Question for this entry: which of the 9 crystals that contain boron reaches a band gap of 1.7 eV (within 0.1 eV)? Each candidate gets its own LDA calculation in GPAW 26.7.0 with local orbitals. Geometries: relaxed earlier with r2SCAN+rVV10, then kept fixed for these calculations. Candidates with their mean atomic mass, known in advance:

\begin{tabular}{lr}
\hline
candidate & mean atomic mass (u) \\
\hline
B4P3N (Imm2) & 18.8 \\
B2O3 (R-3c) & 13.9 \\
B4PN3 (Imm2) & 14.5 \\
B3PN2 (R32) & 15.2 \\
BN (Fmm2) & 12.4 \\
B3AsN2 (R32) & 22.6 \\
B2PN (Amm2) & 16.7 \\
BN (P6\_3/mmc) & 12.4 \\
BP (Fmm2) & 20.9 \\
\hline
\end{tabular}

Previous results for crystals that contain boron link a higher mean atomic mass with a smaller band gap in most cases, and I choose the next candidate with that in mind.

1. For BP, the first candidate, the result is 0.2 eV.
2. That is too low, so next is a crystal with a lower mean atomic mass: B2PN, at 16.7 u. It gives 0.4 eV.
3. That falls short, so I went to a lower mean atomic mass with B2O3 (13.9 u): 4.3 eV.
4. A straight line through the last two results puts the target at a mean atomic mass of about 15.8 u. Among those left, B3PN2 comes nearest (15.2 u), and it gives 1.7 eV.

Good enough: this crystal meets the target, and it took four runs.